Strain along [1-100] under uniaxial stress as a control of the density in Li13Sn5 (P-3m1)

This section locates, by r2SCAN calculations in the unnamed plane-wave code, the strain along [1-100] under uniaxial stress for which the density of Li13Sn5 (P-3m1) equals 3.542 g/cm³ within 0.004 g/cm³. Calculations are available only at -1.6, -0.8, 0, +0.8 and +1.6 %.

Starting at 0 %, we obtain 3.504 g/cm³.

The value so far is too low. Since stretching a crystal usually lowers its density, the next run used -1.6 %, which gave 3.545 g/cm³. The result meets the target of 3.542 g/cm³ within the tolerance, ending the search after two runs.